Among 12 crystals of space group Ccce, I wanted one with a volume per atom of 17.782 Å³, to within 0.400 Å³. The volume per atom was calculated with PBEsol in the unnamed code for one candidate at a time.

For each candidate the mean atomic mass is already known and given here.

```
candidate	mean atomic mass (u)
AuSi4	61.86
In4Au	131.25
NiSn4	106.71
In4Ni	103.59
Al4Pd	42.87
AuBi4	206.58
AuGe4	97.50
Al4Au	60.98
CuSn4	107.68
AuPb4	205.15
PdSn4	116.25
Al4Pt	60.60
```

For crystals of space group Ccce, earlier results point to a pattern: a higher mean atomic mass usually comes with a larger volume per atom. That is what I went by here. The first candidate is NiSn4, and its volume per atom comes out as 22.195 Å³. Above the target, so I went to a lower mean atomic mass. Al4Pt (60.60 u) gives 17.393 Å³. That matches the target of 17.782 Å³ within the tolerance, so this crystal is the one, found after two runs.